Pressure as a means to set the entropy at 298 K of TiH2 (I4/mmm)

We determine, with PET-OMAD-S in UPET 0.3.1, the pressure at which TiH2 (I4/mmm) attains an entropy at 298 K of 8.39 J/(K·mol of atoms) to within 0.05 J/(K·mol of atoms). The accessible settings are restricted to 0, 3, 6, 9 and 12 GPa.

A first calculation at 3 GPa yields 9.02 J/(K·mol of atoms). Since the result is too high and a single run fixes no direction, 0 GPa is tried next and gives 9.29 J/(K·mol of atoms). Linear estimation puts the target at about 10.0 GPa. The nearest setting available is 9 GPa, giving 8.60 J/(K·mol of atoms). A linear estimate from the last two runs points to about 11.7 GPa. We run the nearest setting, 12 GPa, and obtain 8.38 J/(K·mol of atoms). This meets the target of 8.39 J/(K·mol of atoms) within tolerance, ending the search after four runs.